Finding the strain along [11-20] under uniaxial stress at which LiTaO3 (R3c) reaches a target density

At which strain along [11-20] under uniaxial stress the density of LiTaO3 (R3c) comes to 7.61 g/cm³, within 0.01 g/cm³, is settled here by calculations with PET-MAD-S 1.6+D3(BJ) in UPET 0.3.1. Within this work, runs are possible at -1.5, -0.75, 0, +0.75 and +1.5 % and at no other settings.

Starting at +1.5 %, the calculation gives 7.51 g/cm³. It is known that stretching a crystal usually lowers its density. With the present value too low, the next run therefore uses 0 %, which yields 7.58 g/cm³. Drawing a straight line through the last two results puts the target at about -0.64 %, so the next run is at -0.75 %, the nearest setting available. It gives 7.61 g/cm³. Here the tolerance is met, and the search stops after three runs in total.